The question taken up next concerns PbSe (rock salt): which biaxial strain in the (110) plane gives it a density of 8.368 g/cm³, to within 0.030 g/cm³? It is settled by calculations with HSE06 in the unnamed plane-wave code. Calculations are available at -2.4, -1.2, 0, +1.2 and +2.4 % and at no other settings.

The search opens with a run at 0 %, which gives 8.082 g/cm³. With the current result too low, the next step follows from the fact that stretching a crystal usually lowers its density. That step is -1.2 %, and its value is 8.207 g/cm³. Drawing a straight line through the two latest points, one expects the target at roughly -2.7 %. At -2.4 %, the nearest setting available, the calculation gives 8.348 g/cm³. That is close enough to the target of 8.368 g/cm³, so no further run is needed.